The question is at which pressure the volume per atom of K2NaAsCl6 (Fm-3m) reaches 26.3 Å³, within 0.2 Å³. Calculations with PBE in SIESTA are used to answer it. The accessible settings are limited to 0, 1, 2 and 4 GPa.

A first run at 0 GPa gives 28.2 Å³.
The value so far is too high. It is known that pressure lowers the volume per atom. The next run therefore uses 2 GPa, which gives 26.3 Å³.
This result is within the tolerance. No further run is needed.